Among 14 crystals that contain aluminium, which one has a formation energy of -0.85 eV/atom, within 0.09 eV/atom? To answer this, we calculate the formation energy with PBEsol in the unnamed plane-wave code, one candidate after another.

Earlier calculations give the volume per atom for every candidate. The following table lists them.

```
candidate,structure,volume per atom (Å³)
Al3NiAg2,P4/mmm,14.470
AlGa3As2P2,P-1,21.725
BeAl2SiN4,I-42m,9.426
Y2Mn2AlSb,Amm2,20.339
AlIn4Sb5,Cm,33.446
TiTaAlMo,P4mm,16.051
Al3In3SbAs4P,Cm,25.844
YAl2InN4,I-4m2,11.129
AlGaIn4P6,P3m1,23.640
Al2GaInSb4,Pmm2,30.250
LaScAl2O6,P-3m1,11.764
AlGaO3,R-3c,9.228
Al2Co3Au3,Fmmm,13.576
Al3GaCd4As4S4,R3m,23.538
```

Among crystals that contain aluminium, a larger volume per atom mostly goes with a higher formation energy. We use this to guide the search.

We begin with AlGaO3. The result is -2.42 eV/atom. The result lies below the target. We therefore turn to a crystal with a larger volume per atom: AlGa3As2P2, at 21.725 Å³. Its value is -0.22 eV/atom. The last two results define a straight line. It reaches the target at a volume per atom of about 18.146 Å³. Among those left, TiTaAlMo is closest, at 16.051 Å³, and gives -0.28 eV/atom. This is too high. The next candidate should have a smaller volume per atom. We take YAl2InN4, with a volume per atom of 11.129 Å³. It gives -0.88 eV/atom. This is the crystal we were looking for.